To find where the volume per atom of Sr3CdFe2O6 (C2/m) equals 16.4 Å³ within 0.1 Å³, we vary the share of Sr replaced by Ba and calculate each setting with PBE in VASP. We compute this quantity only at 0, 33.3, 66.7 and 100 %.

We start at 0 % and obtain 14.5 Å³. The search starts at one end of the range, where the value turns out too low. The remaining settings all lie on one side, and the run with 66.7 % returns 15.8 Å³. The straight line through the two most recent points crosses the target at roughly 97 %. Running at 100 %, as close as the settings allow, gives 16.4 Å³. This result lies within the tolerance, and the search ends.